Picking a crystal by product of resistivity and mean free path from among crystals of space group Imma

Our goal is to find, among 9 crystals of space group Imma, a crystal with a product of resistivity and mean free path of 50.146 ×10⁻¹⁶ Ω m², to within 0.500 ×10⁻¹⁶ Ω m². The product of resistivity and mean free path is calculated with PBEsol in the unnamed plane-wave code, one candidate at a time.

Earlier calculations give us the volume per atom of every candidate, as listed here:

```
candidate,volume per atom (Å³)
TiMoN,11.779
VMoN,10.997
TaAlCu,14.152
AlCuMo,13.299
AlCuW,13.222
LaIn2,27.274
TiAlCu,14.203
WMoN,11.941
BaIn2,31.153
```

Among crystals of space group Imma, earlier results show that a larger volume per atom mostly comes with a larger product of resistivity and mean free path. This guides which candidate we try next. We begin with VMoN. The calculation gives 14.206 ×10⁻¹⁶ Ω m². As the result falls short of the target, BaIn2, with a larger volume per atom of 31.153 Å³, is calculated next and gives 50.203 ×10⁻¹⁶ Ω m². We can stop here. BaIn2 comes out at 50.203 ×10⁻¹⁶ Ω m², which is on target, after two runs.